Among 10 crystals that contain indium, we look for one whose minimum direct gap is 2.9 eV, to within 0.1 eV. Each candidate is calculated separately with PBE0, using the unnamed code. The crystal structures used here had been relaxed beforehand with PBE. We already know the mean atomic mass of each crystal, and the table gives these values.

<table>
<tr><th>candidate</th><th>structure</th><th>mean atomic mass (u)</th></tr>
<tr><td>AlIn2BN4</td><td>Cm</td><td>40.43</td></tr>
<tr><td>MgAlInO4</td><td>R3m</td><td>32.87</td></tr>
<tr><td>YScInN3</td><td>Imm2</td><td>48.45</td></tr>
<tr><td>InAs</td><td>zinc blende</td><td>94.87</td></tr>
<tr><td>In3As2P</td><td>P3m1</td><td>87.55</td></tr>
<tr><td>ZnAlInO4</td><td>R3m</td><td>38.74</td></tr>
<tr><td>In2Tl2IBr2Cl</td><td>P4mm</td><td>120.07</td></tr>
<tr><td>AlInP2</td><td>R3m</td><td>50.94</td></tr>
<tr><td>Al3In2BN6</td><td>Cm</td><td>33.79</td></tr>
<tr><td>ScInCdO4</td><td>R3m</td><td>48.03</td></tr>
</table>

The choice is guided by what earlier results show for crystals that contain indium. Within this group, a higher mean atomic mass mostly comes with a smaller minimum direct gap.

The calculation for ZnAlInO4 comes first and gives 4.2 eV. This is too high, so we turn to a crystal with a higher mean atomic mass: In3As2P, whose mean atomic mass is 87.55 u. It gives 1.0 eV. From a linear estimate based on the last two runs, the target should lie at a mean atomic mass near 58.57 u. The closest candidate left is AlInP2, with 50.94 u. Its result is 2.9 eV. Since this falls within the tolerance, this crystal is the answer, found after three runs.